This entry seeks the strain along [111] under uniaxial stress at which MgO (rock salt) has a transverse strain of -0.207 %. A deviation of 0.040 % is accepted. The runs use PBEsol+D3(BJ) in SIESTA 5.4.2. Runs are available only at the following settings: -3, -1.5, +1.5 and +3 %.

The search starts at +3 %. The value there is -0.377 %. The value so far is too low. It is known that a crystal that is stretched in one direction usually shrinks across it. The next setting is chosen on the side this points to. That setting is -1.5 %. It gives 0.201 %. Drawing a straight line through the last two results gives about +1.7 %. The closest setting available is +1.5 %. It yields -0.194 %. The result matches the target of -0.207 % within the tolerance. The search stops after three runs.